The question addressed is which of 11 films with (11-20) faces reaches a surface energy of 0.988 J/m², within 0.020 J/m². The surface energy is obtained candidate by candidate from Stillinger-Weber calculations in LAMMPS 22 Jul 2025.

Values of the mean nearest-neighbour distance from earlier calculations are listed below for all candidates.

```
candidate         crystal structure    film  mean nearest-neighbour distance (Å)
ZnCdSeS(11-20)                  R3m  10.0 Å                                 2.44
Zn2SeS(11-20)                  P3m1   9.9 Å                                 2.38
CdHg2Se3(11-20)                P3m1   8.7 Å                                 2.63
Zn5Se4S(11-20)                  R3m   8.0 Å                                 2.42
ZnCdTe2(11-20)                  R3m   9.0 Å                                 2.68
Cd4HgSe4S(11-20)                R3m   8.6 Å                                 2.59
Zn4HgS5(11-20)                  R3m   7.7 Å                                 2.36
Zn2TeS(11-20)                   R3m   8.1 Å                                 2.43
Cd5SeS4(11-20)                  R3m   8.5 Å                                 2.53
Hg2TeSe(11-20)                  R3m  11.2 Å                                 2.68
CdHgS2(11-20)                  P3m1   8.4 Å                                 2.53
```

In earlier results for films with (11-20) faces, the crystals with a larger mean nearest-neighbour distance mostly have a lower surface energy. The search makes use of this.

The first calculation, for Hg2TeSe(11-20), gives 0.451 J/m². Since the result is too low, the search moves to a smaller mean nearest-neighbour distance. The candidate Zn2SeS(11-20), whose mean nearest-neighbour distance is 2.38 Å, gives 1.038 J/m². According to a linear estimate based on the last two results, the target corresponds to a mean nearest-neighbour distance of about 2.41 Å. Zn5Se4S(11-20), at 2.42 Å, is the closest candidate remaining and gives 0.980 J/m². This crystal therefore meets the target of 0.988 J/m², and the search concludes after three runs.